Adjusting biaxial strain in the (010) plane to reach a target density in Ti3N2O3 (Cm)

We want the biaxial strain in the (010) plane at which Ti3N2O3 (Cm) has a density of 3.94 g/cm³, with a tolerance of 0.01 g/cm³. Each run is an r2SCAN calculation in VASP 6.6.1. The available settings are -1, -0.5, 0, +0.5 and +1 %. Values between them cannot be run.

Starting at 0 %, the calculation gives 3.99 g/cm³. The next run uses +0.5 % and gives 3.96 g/cm³. This choice follows from two facts: the value so far is too high, and stretching a crystal usually lowers its density. A straight line through the last two runs reaches the target at about +0.83 %. The nearest available setting is +1 %, and it gives 3.94 g/cm³. The result meets the target of 3.94 g/cm³ within the tolerance. The search stops here.